The biaxial strain in the (001) plane at which TiTaSiGe (Pmmm) reaches the wanted volume per atom

The aim was a volume per atom of 16.238 Å³ for TiTaSiGe (Pmmm), within 0.010 Å³, by adjusting the biaxial strain in the (001) plane. All runs were PET-OMat-S calculations in UPET. We can run at 0, +0.75, +1.5 and +2.25 %, but not at anything in between or beyond those.

To begin with I did a run at +1.5 % and got 16.150 Å³. So far the value had come out too low. As stretching a crystal usually gives it more volume, the sensible next step was +2.25 %, and that run gave 16.245 Å³. That falls within the tolerance, so no further runs were needed.